Among 13 crystals that contain selenium, find one with a formation energy of -0.9224 eV/atom (tolerance 0.0200 eV/atom). Calculations: PET-MAD-S 1.6+D3(BJ) in UPET 0.3.1, one candidate per run.

Each candidate's mean atomic mass is known in advance:

| candidate | mean atomic mass (u) |
|---|---|
| In4Te2SeS (Cm) | 103.19 |
| GaIn5Se6 (Cm) | 93.14 |
| Al2SeS (P-6m2) | 41.25 |
| SbSeI (Pnma) | 109.21 |
| Re3Se4Cl (P-1) | 113.75 |
| ZnCdSeS (Pmc2_1) | 72.21 |
| Zn3Cd2SeS4 (R3m) | 62.82 |
| As2SeSI2 (Pmn2_1) | 85.78 |
| As2Se3 (C2/m) | 77.35 |
| AlGaSe3 (Cm) | 66.72 |
| Mg3HgSe2S2 (Pmm2) | 61.95 |
| MgCd3Te2SeS (Pmm2) | 90.97 |
| In8Te3Se3S2 (Pm) | 100.15 |

For crystals that contain selenium, previous calculations show mean atomic mass and formation energy mostly rising together: a higher mean atomic mass, a higher formation energy. The choice follows from that.

The first candidate is AlGaSe3, with a formation energy of -0.7631 eV/atom. Too high. A lower mean atomic mass should help, so Mg3HgSe2S2 (61.95 u) comes next and yields -1.2483 eV/atom. A linear estimate from the last two points gives a mean atomic mass of about 65.15 u. Zn3Cd2SeS4 (62.82 u) is nearest and gives -0.9100 eV/atom. It matches -0.9224 eV/atom, which ends the search after three runs.